The task is to find the biaxial strain in the (001) plane at which Fe (I4/mmm) has a volume per atom of 11.036 Å³, within 0.020 Å³. For this, calculations are made with PET-OMat-S in UPET. Runs are restricted to a fixed set of settings, namely -3, -2, -1 and 0 %.

To begin with, a calculation is made at 0 %. It gives 11.293 Å³. The result obtained so far is too high. This can be corrected by using the fact that stretching a crystal usually gives it more volume. On that basis -1 % is chosen, giving 11.177 Å³. If a straight line is drawn through the last two results, the target is reached at about -2.2 %. The run is made at the nearest available setting, -2 %, and gives 11.030 Å³. The target is therefore met within the tolerance, and the search ends here after three runs.